Searching crystals that contain gallium for a target longitudinal speed of sound

The aim was to find, among 11 crystals that contain gallium, a crystal with a longitudinal speed of sound of 5.252 km/s within 0.100 km/s. Calculations used PBEsol in VASP, one candidate after another. The known mean atomic mass of every candidate is listed below.

```
candidate                  mean atomic mass (u)
ScGaCu2O4 (R-3m)                          38.22
Y2GaAg (P4/mmm)                           88.85
AlGaCu (half-Heusler)                     53.42
LuGaO3 (cubic perovskite)                 58.54
Ga2CuAgSe4 (I-4)                          78.34
Sc2GaInO6 (R3)                            37.04
GaPt3 (I4/mcm)                           163.74
Al2GaP2N (Cm)                             33.27
AlGaB2N4 (Cm)                             21.79
GaInCu2S4 (I-42m)                         54.98
Al3GaIr4 (Im-3m)                         114.94
```

Earlier results for crystals that contain gallium show that those with a higher mean atomic mass mostly have a lower longitudinal speed of sound. We used this to guide the choice.

The first candidate is AlGaB2N4. Its longitudinal speed of sound is 10.461 km/s. To lower the result, we chose Al3GaIr4, whose mean atomic mass is higher (114.94 u). This gives 5.193 km/s. It is therefore the crystal we were looking for. The search took two runs.